Using PET-MAD-S 1.6+D3(BJ) in UPET, I searched 13 crystals that contain gallium for a formation energy of -0.335 eV/atom, within 0.050 eV/atom, one calculation at a time. Here is the mean nearest-neighbour distance of each candidate, as found in earlier calculations.

```
candidate	mean nearest-neighbour distance (Å)
Ga3InN4 (P3m1)	1.9584
Ga2Se5 (C2/m)	2.4171
Al3GaBiAs3 (R3m)	2.4771
Al3GaSb4 (R3m)	2.6556
Be2GaCuS4 (I-42m)	2.1593
Ga2SeS (P-6m2)	2.3940
Al5GaN6 (P3m1)	1.8905
Ga3As2P (Pmn2_1)	2.3912
Sc2GaN3 (P-3m1)	2.1789
Sc2Al3GaN6 (Cm)	2.0445
GaInP2 (P3m1)	2.4006
Al3GaPN3 (P6_3mc)	1.9644
Sc2AlGaIn2N6 (Pmm2)	2.1347
```

In earlier results for crystals that contain gallium, a larger mean nearest-neighbour distance is mostly paired with a higher formation energy. I used that pattern to decide which candidate to try.

1. I began with Ga3As2P and got -0.462 eV/atom.
2. The result is below the target, so I picked Al3GaBiAs3, whose mean nearest-neighbour distance is larger at 2.4771 Å. It gives -0.350 eV/atom.

This is the crystal I was looking for, and the search ends after two runs.